Finding the pressure that gives Cs2O (R-3m) a target bulk modulus

Using PBEsol in VASP 6.6.1, we looked for the pressure at which the bulk modulus of Cs2O (R-3m) equals 39 GPa to within 2 GPa. The calculations can only be carried out at 0, 1.5, 3 and 4.5 GPa, so the answer has to come from among these settings.

Starting from 0 GPa, the result is 6 GPa. Since the extreme setting we began with gave a value that was too low, the search could only proceed in one direction. Running 3 GPa next gave 31 GPa.

A linear estimate based on the last two runs suggests about 4.0 GPa, so the next run is at 4.5 GPa, which comes out at 39 GPa. This meets the tolerance, and the search is finished.